## Searching crystals that contain bromine for a target maximum zone-centre phonon frequency without LO shift

Calculations with PBE in VASP 6.6.1, made for one candidate at a time, are to find which of 11 crystals that contain bromine has a maximum zone-centre phonon frequency without LO shift of 969.35 cm⁻¹, within 30.00 cm⁻¹. Earlier calculations give the mean nearest-neighbour distance of each candidate, as listed below.

```
candidate,structure,mean nearest-neighbour distance (Å)
CaHBr,P6_3/mmc,2.56
Rb3BrCl2,P-3m1,3.47
Li5Br4Cl,I4/mmm,2.64
CsScPBr,R3m,2.93
CsKPtBr3Cl3,R3m,2.68
RbKIBr,P4/mmm,3.54
CsCdIBr2,P4/mmm,3.10
Ag3IBr2,P-3m1,2.96
BaBrF,P4/nmm,2.94
LiCuHBr,R3m,1.95
ScAgPBr,R3m,2.62
```

For crystals that contain bromine, previous results indicate that the maximum zone-centre phonon frequency without LO shift is mostly lower where the mean nearest-neighbour distance is larger. The search uses this to select candidates.

1. First, Li5Br4Cl is calculated. Its maximum zone-centre phonon frequency without LO shift comes out as 342.70 cm⁻¹.
2. The value falls short of the target, so the search moves to a smaller mean nearest-neighbour distance, taking LiCuHBr (1.95 Å). Its result is 1667.84 cm⁻¹.
3. Too high a result calls for a larger mean nearest-neighbour distance. The choice falls on ScAgPBr, whose mean nearest-neighbour distance is 2.62 Å, and it gives 303.64 cm⁻¹.
4. To raise the value, a crystal with a smaller mean nearest-neighbour distance is needed. CaHBr, with 2.56 Å, gives 951.54 cm⁻¹.

This crystal is therefore the one sought, and the search ends.